**Strain along [001] under uniaxial stress required for a target density in GaIn2N3 (Cm)**

The task is to find the strain along [001] under uniaxial stress at which the density of GaIn2N3 (Cm) reaches 6.439 g/cm³, within 0.006 g/cm³. This is determined by calculations with PBE in the unnamed plane-wave code. Only the settings -2.4, -1.2, 0, +1.2 and +2.4 % can be run.

A first calculation at 0 % yields 6.503 g/cm³. Stretching a crystal usually lowers its density, and the value so far is too high. The next run accordingly uses +1.2 % and yields 6.472 g/cm³. A straight line through the last two points meets the target at about +2.5 %, so the next run is at +2.4 %, the nearest available setting. It gives 6.441 g/cm³. This meets the target of 6.439 g/cm³ within the tolerance, and the search stops here.